Finding a target volume per atom among crystals of space group P4/mmm

The question was which of 14 crystals of space group P4/mmm had a volume per atom of 10.9 Å³, within 0.5 Å³. We calculated the volume per atom one candidate at a time, with PBEsol in VASP. The table below lists the known mean atomic mass of each candidate.

| candidate | mean atomic mass (u) |
|---|---|
| CdCu | 88 |
| CsNaNb2O6 | 44 |
| TiCrCN | 31 |
| CaTi2PbO6 | 44 |
| La2NiSiO6 | 46 |
| Te | 128 |
| CuRu2 | 89 |
| Mn2CoAu | 91 |
| In2CoCu | 88 |
| LaIn5Ir | 129 |
| HfTaNi2 | 119 |
| MnCo2Ni2Ru5 | 80 |
| Sr2MnNiO6 | 38 |
| CoNi2Pt3 | 127 |

Earlier results for crystals of space group P4/mmm showed a pattern. Those with a higher mean atomic mass mostly had a larger volume per atom. This guided the choice.

A first calculation on TiCrCN gave a volume per atom of 8.9 Å³.

The result was below the target. We chose CsNaNb2O6, whose mean atomic mass was higher at 44 u. It gave 13.0 Å³.

A linear estimate placed the target at a mean atomic mass of about 37 u. Among the remaining crystals, Sr2MnNiO6 was closest at 38 u. It came out at 10.8 Å³.

That result lay within the tolerance. This was the crystal looked for, found after three runs.